For SiGe4 (Imma), the biaxial strain in the (010) plane giving a volume per atom of 22.96 Å³, with a tolerance of 0.05 Å³, was searched for. The calculations were carried out at the PBE level using VASP 6.6.1. Only the settings -3, -2, -1 and 0 % can be used for the runs.

The starting point was −2 %, for which 22.58 Å³ was found.

A value that is too low has been obtained up to this point. Since stretching a crystal usually gives it more volume, the setting 0 % is selected next, and the result is 23.29 Å³.

Drawing a straight line through the last two points yields about −0.9 % for the target. The next run was therefore performed at −1 %, giving 22.93 Å³.

This lies within the tolerance, and the search is ended.